At which pressure does the lattice parameter c of C (R-3m) come to 20.1176 Å, within 0.0700 Å? This is determined here by calculations with rev-vdW-DF2, carried out in VASP 6.6.1. Only the settings 0, 1, 2, 3 and 4 GPa were available for the runs.

Starting from 0 GPa, the first result is 20.5464 Å. At this point the result is too high. It is known that pressure usually shortens the lattice parameters. This points the search toward 2 GPa, where the value is 19.7126 Å. From the last two runs, a linear estimate puts the target at about 1.0 GPa. The closest setting available is 1 GPa, and there the result is 20.0765 Å. This meets the target of 20.1176 Å within the tolerance, so the search stops after three runs.